# Density of states near the Fermi level across films that contain titanium: locating a wanted value

The task is to find which of 10 films that contain titanium has a density of states near the Fermi level of 0.658 states/eV per atom, within 0.030 states/eV per atom. The density of states near the Fermi level is calculated for one candidate at a time with PBEsol in VASP.

Earlier calculations give the mean nearest-neighbour distance of each candidate, listed in the table below.

```
candidate       crystal structure                    film  mean nearest-neighbour distance (Å)
TiPt3(111)             Cu3Au type                   4.5 Å                                 2.57
TiTaC2(10-10)                R-3m                   5.4 Å                                 2.01
HfTiCN(110)                P4/mmm                   6.7 Å                                 2.14
Ti3AlGaGe(100)                  –  8 Å, Ge at the surface                                 2.75
TiVSi4(110)                  F222                   4.0 Å                                 2.48
Ti4CN3(110)                P4/mmm                   8.5 Å                                 2.03
TiAl3(100)                 I4/mmm                   9.5 Å                                 2.70
TiCo3(111)             Cu3Au type                   8.2 Å                                 2.45
TiPtGe2(110)               Pmc2_1                   8.9 Å                                 2.51
TiNiSi(100)                  Pnma                   6.1 Å                                 2.33
```

In earlier results for films that contain titanium, the density of states near the Fermi level has mostly been higher where the mean nearest-neighbour distance is larger, so the mean nearest-neighbour distance serves as a guide for picking candidates. Our first calculation, for Ti3AlGaGe(100), gives a density of states near the Fermi level of 1.013 states/eV per atom. Too high, so we choose a smaller mean nearest-neighbour distance. The next candidate is TiCo3(111) (2.45 Å), which gives 1.077 states/eV per atom. The result for TiCo3(111) moved away from the target, against the rule of thumb, so the mean nearest-neighbour distance is not all that counts. The search goes on. Since the value is too high, we pick TiTaC2(10-10), whose mean nearest-neighbour distance is smaller at 2.01 Å. The calculation gives 0.641 states/eV per atom. Its result is within the tolerance, so the search stops here with this crystal as the answer.